We searched for the thickness of a film with (110) faces that brought the net spin moment per atom of Fe (bcc) to 2.527 μB, to within 0.010 μB, using PBEsol calculations in GPAW. Only a fixed set of settings was available for the simulations: 5.9, 7.9, 9.9 and 11.9 Å.

A first calculation at 7.9 Å yielded 2.323 μB. That was too low, and a single run could not show which way to go, so a second run followed at 9.9 Å. It gave 2.271 μB.

That step went the wrong way, so the next run was at 5.9 Å, on the other side. It gave 2.521 μB. That was close enough to 2.527 μB, and the search ended after three runs.